## Adjustment of the minimum direct gap of WMoSe4 (Pmma) by biaxial strain in the (100) plane

The following runs, performed with PBEsol in CP2K 2026.2, seek the biaxial strain in the (100) plane that brings the minimum direct gap of WMoSe4 (Pmma) to 1.16 eV, with a tolerance of 0.01 eV. Relaxation of the crystal structures had been carried out beforehand with PBE+D3(BJ). Calculations are available only at the following settings: 0, +1, +2 and +3 %.

At 0 %, the initial calculation yields 1.04 eV. At the extreme setting used first, the value was too low. This leaves only the settings on one side to be tried. The run at +1 % gives 1.10 eV. The straight line defined by the last two runs meets the target at approximately +2.0 %. The next run is therefore made at +2 %, the nearest available setting, giving 1.16 eV. This lies within the tolerance around the target of 1.16 eV, and the search ends after three runs.